# Search for the share of Cl replaced by F that gives Cs2InAgCl6 (Fm-3m) a target mean nearest-neighbour distance

The question is at which share of Cl replaced by F the mean nearest-neighbour distance of Cs2InAgCl6 (Fm-3m) reaches 2.4466 Å, within 0.0200 Å. Calculations with r2SCAN in VASP answer it. The set of accessible settings is limited to 0, 33.3, 66.7, 83.3 and 100 %.

The first setting is 0 %. It yields 2.7924 Å.

Step one took the extreme setting. The value came out too high. This leaves settings on a single side. 33.3 % is chosen next. The result is 2.6095 Å.

Drawing a straight line through the last two runs puts the target at about 63 %. The run is made at 66.7 %, as close as possible. It gives 2.4513 Å.

The target of 2.4466 Å is met within the tolerance. The search stops here.